## Screening crystals that contain sulfur by minimum direct gap

Which of 14 crystals that contain sulfur has a minimum direct gap of 0.91 eV, within 0.10 eV? Each candidate is calculated in turn. The calculations use r2SCAN in VASP 6.6.1. For each candidate, the formation energy is known from previous calculations. The table collects these values.

```
candidate,structure,formation energy (eV/atom)
AlAgS2,I-42d,-0.9231
Cs3AgS,P6_3/mmc,-0.5814
SrAgSBr,P4/nmm,-1.4139
ScAl2InS6,Cm,-1.3095
TiPt2SnS8,C2/m,-0.6835
VCu3SeS3,R3m,-0.6952
Pb6Te3SeS2,Pmmm,-0.5249
Sn4Pb2Se5S,Cm,-0.4953
HfSiS4,I4_1/amd,-1.1699
Zn3Hg2Se4S,R3m,-0.5833
K2GaInS4,I-4,-1.1628
ZnS,P4_2/mnm,-0.9319
ZnAlAsS,R3m,-0.8063
Zn4Te2SeS,Cm,-0.6867
```

Among crystals that contain sulfur, a higher formation energy mostly goes with a smaller minimum direct gap. Earlier results show this. The choice of candidate follows from it.

1. First candidate: Sn4Pb2Se5S. The calculation gives 0.23 eV.
2. The result is too low. Next comes VCu3SeS3, with a lower formation energy of −0.6952 eV/atom. Its value is 1.48 eV.
3. The last two results suggest, on a straight line, a formation energy of about −0.6040 eV/atom. The nearest candidate still open is Zn3Hg2Se4S (−0.5833 eV/atom). Its result is 0.40 eV.
4. Drawn straight through the last two results, the line meets the target near −0.6361 eV/atom in formation energy. TiPt2SnS8 comes nearest of the rest, at −0.6835 eV/atom. The value is 0.97 eV.

This crystal is the one sought. The search ends.